Finding a crystal with a set surface energy among films that contain arsenic

The search covers 9 films that contain arsenic. Target: a surface energy of 1.02 J/m², within 0.01 J/m². Each candidate is calculated in turn, with PET-OMAD-S+D3(BJ) in UPET 0.3.1.

The table lists the mean nearest-neighbour distance for each candidate. The values come from earlier calculations.

```
candidate,crystal structure,film,mean nearest-neighbour distance (Å)
Al4SbAsP2(010),Cm,4.1 Å,2.3585
Ga5AsP4(11-20),R3m,7.8 Å,2.3280
NaZnAs(100),P4/nmm,6.2 Å,2.6067
BAs(110),zinc blende,15.3 Å,2.0351
Ga2InAs2P(11-20),P3m1,8.1 Å,2.4078
GaAlAs2(11-20),R3m,6.0 Å,2.4316
Al3Ga2As3P2(11-20),R3m,7.9 Å,2.3748
Al6SbAs3P2(10-10),P31m,6.0 Å,2.3811
Ga2BSbAs2(11-20),P3m1,5.8 Å,2.2579
```

Earlier results cover films that contain arsenic. In these, the surface energy is mostly lower where the mean nearest-neighbour distance is larger. The search uses this as a guide.

The opening candidate, Ga5AsP4(11-20), yields 1.11 J/m².

The result is too high. Next is Al3Ga2As3P2(11-20), with a larger mean nearest-neighbour distance (2.3748 Å). It gives 1.07 J/m².

By a linear estimate, the target lies near a mean nearest-neighbour distance of 2.4333 Å. The next candidate is GaAlAs2(11-20) (2.4316 Å), the closest left. It gives 1.01 J/m².

This is the crystal that was looked for. The search took three runs.